### Finding a crystal with a chosen maximum zone-centre phonon frequency without LO shift among crystals of three elements

This search goes through 12 crystals of three elements to find one with a maximum zone-centre phonon frequency without LO shift of 843.5 cm⁻¹ within 20.0 cm⁻¹. The calculations use PBEsol in the unnamed plane-wave code, one crystal at a time. For all candidates, the mean atomic mass is known in advance. The values are as follows.

| candidate | structure | mean atomic mass (u) |
|---|---|---|
| TaCuW2 | P4mm | 153.04 |
| In3Ag5S4 | Cm | 84.34 |
| GaAlN2 | P4/mmm | 31.18 |
| Ni5GeAs | P4/mmm | 63.00 |
| Ge2SnN4 | R3m | 45.71 |
| W3Mo5N8 | C2/m | 71.46 |
| Cd5Te2Se3 | R3m | 105.42 |
| HfNbC2 | I4_1/amd | 73.85 |
| LiGaAu | half-Heusler | 91.21 |
| Hf2TiC3 | Cmmm | 73.48 |
| TlIr2Si2 | P-3m1 | 129.00 |
| InAu2Sn | P3m1 | 156.87 |

Earlier results for crystals of three elements show that those with a higher mean atomic mass mostly have a lower maximum zone-centre phonon frequency without LO shift. This guides the choice of the next candidate.

For Hf2TiC3, the first crystal calculated, the result is 674.1 cm⁻¹.

To bring the value up, we go to a lower mean atomic mass. The candidate Ge2SnN4, at 45.71 u, gives 841.4 cm⁻¹.

This crystal is the one sought, and the search ends with two runs in total.